Sought: a crystal among 14 crystals that contain zinc whose effective electron mass is 0.11 mₑ, within 0.01 mₑ. The effective electron mass is obtained with PBE+D3(BJ) in VASP 6.6.1, for one candidate at a time. The following table lists the candidates together with their minimum direct gap, taken from earlier calculations.

| candidate | structure | minimum direct gap (eV) |
|---|---|---|
| MgZnCl4 | C2/m | 4.54 |
| ZnSn7O8 | Cm | 0.97 |
| ZnCdSeS | P3m1 | 0.63 |
| CaZnSn2O4 | I4mm | 1.80 |
| ZnCdSn2O4 | I4mm | 0.84 |
| ZnIn2S4 | R3m | 0.30 |
| ZnCdH2F2 | Cmmm | 1.35 |
| Zn4S3O | Cm | 0.79 |
| ZnSnO3 | C2/m | 1.53 |
| ZnSnF6 | Pm | 1.84 |
| ZnAl2SiO6 | P-3m1 | 0.56 |
| MgZnH4O4 | P2/m | 3.21 |
| ZnCl2 | R-3m | 4.30 |
| ZnSn5O6 | Cm | 1.26 |

For crystals that contain zinc, earlier results indicate that the minimum direct gap and the effective electron mass mostly rise together. Candidates were therefore chosen on this basis. The calculation for the first candidate, ZnCdSn2O4, yields 0.49 mₑ. The last value lies above the target. Moving to a smaller minimum direct gap, ZnIn2S4 (0.30 eV) is calculated, and 0.11 mₑ is obtained. The target 0.11 mₑ is thereby met, so this crystal was taken as the one looked for.